The minimum direct gap of HfGeO4 (Cmmm) is to be brought to 3.438 eV (tolerance 0.010 eV) by varying the biaxial strain in the (001) plane. Each run uses HSE06@PBE in GPAW. The structures used here were first relaxed with LDA. The calculations can be done at -3, -1.5, 0, +1.5 and +3 % and at no other settings.

Starting at -3 %, the result is 3.685 eV. The starting setting was the end of the available range, and its value was too high. The search can move in one direction only. Next: -1.5 %, giving 3.623 eV. A linear estimate gives about +3.0 %. Run at +3 %, nearest possible: 3.436 eV. The target was 3.438 eV, and this result is within tolerance. Done.